Locating a prescribed change in volume per atom within a set of point defects in crystals that contain selenium

The search covers 10 point defects in crystals that contain selenium. The target is a change in volume per atom of 0.5 % with a tolerance of 0.1 %, and each candidate is calculated singly with HSE06 in the unnamed code.

Previous calculations have determined the distance to the site's neighbours of all candidates. The table gives these results.

```
candidate    crystal structure                      defect  mean distance to neighbours (Å)
Ga4SnSb2Se               I-42m  Bi-doped, cell of 40 atoms                             2.71
ZnAg2GeSe4                 I-4  As-doped, cell of 32 atoms                             2.51
Mo3Se4                     R-3  Ti-doped, cell of 28 atoms                             2.77
BaScCuSe3                 Cmcm   I-doped, cell of 36 atoms                             2.86
Cu3AsSe4                 I-42m  Mo-doped, cell of 32 atoms                             2.35
CdSe                  wurtzite                    12.5% Zn                             2.51
Cu2ZnSnSe4               I-42m  Pb-doped, cell of 40 atoms                             2.66
Zn4BeTe2Se3               Imm2  Ga-doped, cell of 30 atoms                             2.66
Mg2CdSeS2               Cmc2_1  Sb-doped, cell of 36 atoms                             2.79
In2Ni3Se2                 R-3m   S-doped, cell of 28 atoms                             2.13
```

For point defects in crystals that contain selenium, those with a larger distance to the site's neighbours have mostly shown a larger change in volume per atom in earlier results. The choice of the next candidate follows this pattern.

The search starts with Sb-doped Mg2CdSeS2, which gives 1.8 %.

Too high a value calls for a smaller distance to the site's neighbours. The candidate Pb-doped Cu2ZnSnSe4, with 2.66 Å, is calculated next and gives 0.5 %.

It meets the target of 0.5 % within the tolerance. The search ends after two runs.